The question is which share of P replaced by As gives InP (zinc blende) a shear modulus of 20.7 GPa, to within 0.4 GPa. I answered it with MACE-MPA-0 calculations in MACE. Runs are only available at 0, 25, 50, 75 and 100 %.

Starting at 50 %: 24.4 GPa.

Too high, but one run can't show which way to move. A second run at 100 %: 20.5 GPa.

That is within the tolerance, so the search stops here.